Problem: which of 8 crystals of space group Imm2 has an effective electron mass of 0.28 mₑ, within 0.02 mₑ? The effective electron mass is calculated for one candidate at a time with PBEsol in Quantum ESPRESSO. Here are the candidates together with their band gap, taken from earlier calculations.

```
candidate	band gap (eV)
CaSi6N8	3.1
Al2Ga3N5	2.5
Al2Ga3As5	0.9
Zn5TeSe3S	1.0
AlGa3InAs5	0.4
BaSrZnO3	1.0
AlGaCu2O4	1.5
MgSiO3	4.6
```

For crystals of space group Imm2, a larger band gap mostly goes with a larger effective electron mass, as earlier results show. We use this to choose.

For AlGa3InAs5, the first candidate, the result is 0.03 mₑ.

To bring the value up, the next candidate has a larger band gap: Zn5TeSe3S (1.0 eV). It returns 0.10 mₑ.

Drawing a straight line through the last two points suggests a band gap of roughly 2.5 eV. We take Al2Ga3N5, with 2.5 eV, and obtain 0.22 mₑ.

The last two results, joined by a straight line, point to a band gap of about 3.3 eV. Nearest among those left is CaSi6N8 (3.1 eV), which yields 1.45 mₑ.

Here the search ends without a result. By the rule that guided it and the outcome of the four runs, the wanted band gap lies between 2.5 eV and 3.1 eV. Since none of the untried candidates falls in that interval, there is nothing left to compute. The closest value obtained was 0.22 mₑ, for Al2Ga3N5.